The aim of this part of the work was to locate the pressure for which the lattice parameter c of HfSi3C4 (P3m1) equals 10.567 Å within a tolerance of 0.005 Å. The calculations were carried out with PBE in GPAW 26.7.0. Since runs are possible only at 0, 1.5, 3 and 6 GPa, the answer is restricted to these values.

An initial calculation at 0 GPa yields 10.667 Å. It is known that pressure usually shortens the lattice parameters. As the current result was too high, this pointed to 3 GPa as the next setting, and the run there gave 10.616 Å.

Drawing a straight line through the last two points suggests that the target is reached at roughly 5.9 GPa. At the nearest available setting, 6 GPa, the calculation yields 10.568 Å. This is close enough to the target of 10.567 Å to fall within the tolerance, which ended the search.